Find, with rigid-ion Morse in LAMMPS, the biaxial strain in the (100) plane that gives SiGeO4 (P-42_1m) a mean nearest-neighbour distance of 1.8072 Å within 0.0030 Å. The calculations can be run at -2.4, -1.2, 0, +1.2 and +2.4 % and at no other setting.

A first run at 0 % yields 1.8376 Å. So far the value is too high, and stretching a crystal usually moves its atoms apart. This points to -2.4 %, giving 1.8071 Å.

This lies within the tolerance. Done after two runs. An interpolation between the runs gives about -2.39 % for exactly 1.8072 Å.